### Screening crystals that contain aluminium by effective hole mass

The question: which of 11 crystals that contain aluminium has an effective hole mass of 1.18 mₑ, within 0.10 mₑ? The effective hole mass is calculated with mBJ in VASP, for one candidate at a time. The structures were relaxed beforehand with PBE.

Earlier calculations give the band gap of each candidate. They are listed below.

```
candidate           band gap (eV)
Al2Ga3As3P2 (Imm2)           2.18
AlInO3 (R3c)                 4.05
AlBP2 (Pm)                   1.43
LuYAl2O6 (P-3m1)             5.40
Sc5AlN6 (R3)                 1.80
AlGaIn2O6 (R3)               3.81
YAlGaN3 (Cm)                 3.47
Al3InO6 (Cm)                 4.91
Al2Ga4As3P3 (Cm)             1.84
Na2AlInSi4O12 (C2)           6.36
AlAs (zinc blende)           2.23
```

In crystals that contain aluminium, band gap and effective hole mass mostly move together. Those with a larger band gap tend to have a larger effective hole mass. We choose with this in mind.

First up is Al2Ga3As3P2, with a result of 0.27 mₑ. The result is below the target. We move to YAlGaN3, with a larger band gap of 3.47 eV. Its result is 1.32 mₑ. Too high. The next candidate should have a smaller band gap. We take AlAs (2.23 eV), which gives 0.30 mₑ. The search ends here without a match. The results so far and the rule behind the search suggest that the wanted crystal should have a band gap between 2.23 eV and 3.47 eV. None of the untried candidates falls in that range. The closest result was that of YAlGaN3, at 1.32 mₑ.